Matching a target ionisation energy within a set of films that contain potassium

Among 11 films that contain potassium, one with an ionisation energy of 6.55 eV ± 0.10 eV is sought. Each candidate is calculated in turn, using r2SCAN in VASP 6.6.1. The calculations use structures relaxed earlier with PBEsol. The band gap of each candidate is known from earlier calculations:

\begin{tabular}{lrrr}
\hline
candidate & crystal structure & film & band gap (eV) \\
\hline
KMg3Tl2Bi3(100) & – & 7 Å, Tl at the surface & 0.47 \\
K4HgP2(11-20) & R-3m & 14.0 Å & 0.86 \\
K3AuGe4(100) & Pmmn & 13.1 Å & 0.69 \\
KClO3(010) & – & 11 Å, O at the surface & 5.66 \\
CsKCl2(110) & – & 9 Å, Cs at the surface & 4.68 \\
RbKCl2(110) & – & 9 Å, Rb at the surface & 5.16 \\
Cs2RbKS6(010) & Cm & 15.3 Å & 1.74 \\
K3S2Cl3O7(010) & – & 8 Å, S at the surface & 3.80 \\
KLaTiO4(100) & P4/nmm & 7.6 Å & 3.34 \\
KTi2AlO6(110) & Amm2 & 6.4 Å & 0.72 \\
KCl(001) & rock salt & 9.4 Å & 5.79 \\
\hline
\end{tabular}

For films that contain potassium, earlier results indicate that band gaps and ionisation energies mostly rise together. Candidates are chosen accordingly. CsKCl2(110) is calculated first: 5.09 eV. Below target. KCl(001), whose band gap is larger at 5.79 eV, gives 6.53 eV. This crystal is the one sought. Search complete.